The lattice parameter a of HgPbTe2 (R-3m) is calculated at several values of pressure with PBEsol in VASP, until it reaches 4.336 Å to within 0.004 Å. Runs can be carried out at 0, 1, 2 and 3 GPa, and nowhere in between.

The search begins at 0 GPa, which gives 4.414 Å. At this stage the result is too high. It is known that pressure usually shortens the lattice parameters, so the search moved to 1 GPa, which gave 4.387 Å. On a linear estimate from the two latest runs, the target lies near 2.9 GPa. The nearest setting is 3 GPa, giving 4.339 Å. The result is within the tolerance, and no further runs are needed.